For Mo4Se7S (single layer), I searched for the biaxial strain in its plane that gives a minimum direct gap of 1.584 eV within 0.010 eV, using calculations with MS2 in GPAW 26.7.0. All structures were taken from an earlier relaxation with PBEsol. Runs were possible only at -1, 0, +1 and +2 %, so I had to choose from these values.

At +1 %, where I began, the value came out as 1.483 eV. The value was below the target, but with only one run I did not know in which direction to change the setting. I therefore tried −1 % next and got 1.630 eV. From a linear estimate based on the last two runs, the target should be at about −0.4 %. I ran the closest available setting, 0 %, and got 1.577 eV. The result is within the tolerance, which ended the search after three runs.